Which of 16 crystals of space group C2/m has a band gap of 4.1 eV, within 0.1 eV? To find out, the band gap is calculated for one candidate at a time with PBEsol in Quantum ESPRESSO 7.5. Before these calculations, the crystal structures had been relaxed with a different method, namely PBE. The mean atomic mass is already known for every candidate, and the table below lists it.

```json
[
  {"candidate": "Se", "mean atomic mass (u)": 78.97},
  {"candidate": "NaLiCO3", "mean atomic mass (u)": 14.99},
  {"candidate": "Zr2HfCo6Si6", "mean atomic mass (u)": 58.87},
  {"candidate": "NiCu2", "mean atomic mass (u)": 61.93},
  {"candidate": "Te", "mean atomic mass (u)": 127.60},
  {"candidate": "SiGe3O8", "mean atomic mass (u)": 31.16},
  {"candidate": "SiGe", "mean atomic mass (u)": 50.36},
  {"candidate": "MnFe2Co", "mean atomic mass (u)": 56.39},
  {"candidate": "CsRbLi4I6", "mean atomic mass (u)": 83.96},
  {"candidate": "W3Mo2", "mean atomic mass (u)": 148.68},
  {"candidate": "Si3SnO8", "mean atomic mass (u)": 27.58},
  {"candidate": "GaInO3", "mean atomic mass (u)": 46.51},
  {"candidate": "MgGeO3", "mean atomic mass (u)": 28.99},
  {"candidate": "Zr2Ti3N5", "mean atomic mass (u)": 39.61},
  {"candidate": "LiNbO3", "mean atomic mass (u)": 29.57},
  {"candidate": "TiO2", "mean atomic mass (u)": 26.62}
]
```

For crystals of space group C2/m, earlier results suggest that the mean atomic mass and the band gap tend to move in opposite directions: a higher mean atomic mass mostly comes with a smaller band gap. This guides the choice of candidates.

1. Taking MgGeO3 first, we obtain 2.3 eV.
2. That result is too low, so a crystal with a lower mean atomic mass comes next: NaLiCO3, whose mean atomic mass is 14.99 u. It gives 4.1 eV.

Because this result meets the target of 4.1 eV within the tolerance, this crystal is the one the search was after.